# Crystals of space group Pm-3m screened by elastic constant C44

The question was which of 11 crystals of space group Pm-3m had an elastic constant C44 of 38.6 GPa, within 6.0 GPa. It was answered by HSE06 calculations in the unnamed plane-wave code, one candidate after another.

The mean nearest-neighbour distance of each candidate was known from earlier calculations and is listed below.

```
candidate  mean nearest-neighbour distance (Å)
Y3CuN                                   2.5704
La3GaO                                  2.7087
Ba3GaO                                  2.9452
Lu3MgO                                  2.5568
Y3MgO                                   2.6164
Zr3HfCN3                                2.2917
Y3MgN                                   2.6422
La3ScO                                  2.7771
HfNb3CN3                                2.2173
Ti3SnC                                  2.2771
NbV3C4                                  2.1080
```

For crystals of space group Pm-3m, earlier results indicated that the elastic constant C44 is mostly lower where the mean nearest-neighbour distance is larger. This was used to pick candidates.

The first calculation, for Ba3GaO, gave an elastic constant C44 of 17.3 GPa. This was too low, so a crystal with a smaller mean nearest-neighbour distance came next: La3ScO, with a mean nearest-neighbour distance of 2.7771 Å. It gave 36.7 GPa. This crystal satisfied the target within the tolerance, and no further candidates were checked.